Searching crystals that contain zinc for a chosen melting point

The target is a melting point of 1333.70 K, within 20.00 K, and the candidates are 11 crystals that contain zinc. Calculations with PBEsol in VASP 6.6.1 are run for one of them at a time. Melting was simulated with a machine-learned potential, and the result corrected to PBEsol.

For each candidate the Debye temperature is known from earlier calculations, and the values are as follows.

| candidate | structure | elastic Debye temperature (K) |
|---|---|---|
| Cu2ZnSnSe4 | I-42m | 246 |
| ZnSiAs2 | I-42d | 365 |
| HfZn2 | cubic Laves | 319 |
| ZrZn2 | cubic Laves | 364 |
| ZnGeAs2 | I-42d | 321 |
| CaZn5 | P6/mmm | 359 |
| LiZn | Fd-3m | 364 |
| ZnSiP2 | I-42d | 500 |
| Cu2ZnSnS4 | I-42m | 316 |
| ZnSnAs2 | I-42d | 272 |
| SrZn5 | P6/mmm | 303 |

Among crystals that contain zinc, a higher Debye temperature has mostly gone with a higher melting point in earlier results. We use this to decide which candidate to try. First we calculate SrZn5 and obtain 920.76 K. Since the value is too low, we pick a candidate with a higher Debye temperature. That is ZnSiAs2, at 365 K, which yields 1049.19 K. Too low. The next candidate, ZnSiP2, has a higher Debye temperature of 500 K and gives 1347.22 K. The search is complete after three runs, since this crystal meets the requirement.